### Finding the biaxial strain in the (001) plane that gives SnO2 (rutile) the wanted maximum zone-centre phonon frequency without LO shift

For SnO2 (rutile), we search for the biaxial strain in the (001) plane that gives a maximum zone-centre phonon frequency without LO shift of 683.49 cm⁻¹, with a tolerance of 4.00 cm⁻¹. The calculations use PBEsol in Quantum ESPRESSO 7.5. Calculations are limited to this set: -1.5, 0, +1.5 and +3 %.

The first run, at 0 %, gives 733.81 cm⁻¹. Too high so far. To see which way the value moves, we try +1.5 % and get 709.26 cm⁻¹. The linear estimate from the last two runs is about +3.1 %. At +3 %, the nearest available setting, we get 684.47 cm⁻¹. This value is close enough to the target, and we stop after three runs.